## Screening crystals of space group I4/mmm that contain arsenic for a specified lattice parameter a

Of 8 crystals of space group I4/mmm that contain arsenic, which reaches a lattice parameter a of 4.9477 Å, within 0.0500 Å? Calculations with SevenNet-l3i5 in SevenNet 0.13.0 answer this, one candidate at a time.

The following table gives the known mean atomic mass of each candidate.

```
candidate  mean atomic mass (u)
BaCaAs                    84.11
Ba4As2O                  102.17
BaSrAs                    99.96
LaCo2As2                  81.32
KFe2As2                   60.13
BaRh2As2                  98.60
BaMgAs                    78.85
BaCo2As2                  81.01
```

Earlier results for crystals of space group I4/mmm that contain arsenic show that a higher mean atomic mass mostly goes with a larger lattice parameter a. This guides the choice of candidates.

For BaCo2As2, the first candidate, the lattice parameter a is 3.9840 Å. The value falls short of the target, so the next candidate has a higher mean atomic mass. Ba4As2O, at 102.17 u, gives 5.2237 Å. Drawing a straight line through the two most recent results points to a mean atomic mass of roughly 97.46 u. Among the candidates left, BaRh2As2 lies closest, at 98.60 u, and its calculation returned 4.1042 Å. The last two results, joined by a straight line, suggest a mean atomic mass of about 101.29 u. The nearest candidate still available is BaSrAs at 99.96 u. It gives 4.9303 Å. This is within the tolerance, and the search stops at this crystal after four runs.